Using VASP 6.6.1 with PBEsol, we looked for the strain along [0001] under uniaxial stress at which GaInN2 (P3m1) attains a maximum zone-centre phonon frequency without LO shift of 653 cm⁻¹, accepting results within 1 cm⁻¹. Runs are available at -1.2, 0, +1.2 and +2.4 % and at no other settings.

The first run, at 0 %, gives 646 cm⁻¹. Since the result is too low and one run alone does not show the direction, a second run followed at −1.2 %. It yields 653 cm⁻¹. This meets the target of 653 cm⁻¹ within the tolerance, which concludes the search.